## Finding the share of Sb replaced by As that gives Al3GaSb4 (Pm) a wanted formation energy

Question: what share of Sb replaced by As gives Al3GaSb4 (Pm) a formation energy of -0.303 eV/atom, within 0.010 eV/atom? Runs at several settings with PBEsol in VASP answer it. The available settings are 0, 25, 50, 75 and 100 %. Runs at other values are not possible.

Run 1 is at 100 %. It gives -0.395 eV/atom. Next run: 50 %, which gives -0.226 eV/atom. It was chosen because the first run used a setting at one end of the range and gave too low a value, so all remaining candidates lie on one side. From the last two results, a straight line meets the target at roughly 73 %. The run at 75 %, the closest available, gives -0.296 eV/atom. Since this lies within the tolerance, the setting is accepted and the search ends.